Which share of B replaced by Al brings the lattice parameter a of BP (zinc blende) to 5.4968 Å within 0.0500 Å? Runs with PBEsol in GPAW answer this. Calculations exist for 0, 25, 75 and 100 % and for no other settings.

We start at 0 %. The result is 4.5227 Å. The first run used an end setting and gave a value that was too low. Only settings on one side remain. The next is 75 %, which gives 5.2458 Å. The last step went the right way but not far enough. The next run, at 100 %, gives 5.4768 Å. That is close enough to 5.4968 Å. The search stops after three runs.